Calculations with vdW-DF-C09, performed in SIESTA, are used to find the thickness of a film with (100) faces at which Ag2HgGeSe4 (I-42m) has an electron affinity of 4.945 eV, allowing a deviation of 0.020 eV. Structural relaxation was done separately, with r2SCAN, before the properties were calculated. Calculations are available only at the settings 5.9, 8.8, 11.8 and 14.7 Å.

Starting at 5.9 Å, the calculation produces 4.326 eV. The result of the first run, made at an end of the range, is too low. Only settings on one side are left, and 11.8 Å comes next, giving 5.005 eV. With the target between the values found at 5.9 Å and 11.8 Å, the next setting is 8.8 Å, between these two. The result is 4.957 eV. This is close enough to the target of 4.945 eV, and the search stops.